**Which biaxial strain in the (110) plane gives the wanted mean nearest-neighbour distance for InCuSe2 (I-42d)**

This search looks for the biaxial strain in the (110) plane that gives InCuSe2 (I-42d) a mean nearest-neighbour distance of 2.4832 Å. The tolerance is 0.0010 Å. Each run uses r2SCAN0 in VASP 6.6.1. Only 0, +0.8, +1.6 and +2.4 % can be used. Other settings are not available for runs.

A first calculation at 0 % gives 2.4777 Å.

So far the result is too low. Since stretching a crystal usually moves its atoms apart, the search moves to +0.8 %. That run gives 2.4834 Å. This is within the tolerance. The search ends.